Which of 11 crystals of space group Cm that contain sulfur has a band gap of 1.48 eV, within 0.07 eV? The band gap was calculated with r2SCAN in VASP 6.6.1, one candidate at a time. For each candidate the mean atomic mass is already known. It is listed here.

```
candidate,mean atomic mass (u)
AlInS3,47.6
GaCuHg2Se3S,100.4
Zn7Te5SeS,86.2
Mg5PbSe4S2,59.1
Zn4Te3S,84.5
Ge2Sb2Te4S,103.5
Hg4Te2SeS,146.1
ZnCdHgS3,79.1
Zn4TeSeS2,66.5
Hg7Te5S2,150.4
Cu2SnS3,57.0
```

For crystals of space group Cm that contain sulfur, previous calculations suggest a simple rule: where the mean atomic mass is higher, the band gap is mostly smaller. The next candidate is picked accordingly.

1. A first calculation for Hg4Te2SeS yields a band gap of 0.00 eV.
2. That is too low, so a crystal with a lower mean atomic mass comes next: Zn4Te3S, with a mean atomic mass of 84.5 u. It gives 1.13 eV.
3. Drawing a straight line through the two most recent results gives a mean atomic mass of roughly 65.4 u. Among those left, Zn4TeSeS2 (66.5 u) is nearest, and its result is 1.43 eV.

This crystal is the one we were looking for, so the search stops here.